Finding the strain along [111] under uniaxial stress at which Li3Sb (Fm-3m) reaches a set volume per atom

Goal: a volume per atom of 17.34 Å³ for Li3Sb (Fm-3m), within 0.02 Å³, by adjusting the strain along [111] under uniaxial stress. All runs use r2SCAN in VASP. Runs are possible at -1, -0.5, 0, +0.5 and +1 %, and at no settings outside this list.

Starting at +1 %, I get 17.59 Å³. So far the result has been too high. Stretching a crystal usually gives it more volume, which is why I chose +0.5 % for the next run. The result was 17.50 Å³. Drawing a straight line through the last two points, I expect the target at about -0.39 %. The run at -0.5 %, the nearest setting, gives 17.33 Å³. With that, the target is met and no further runs are needed.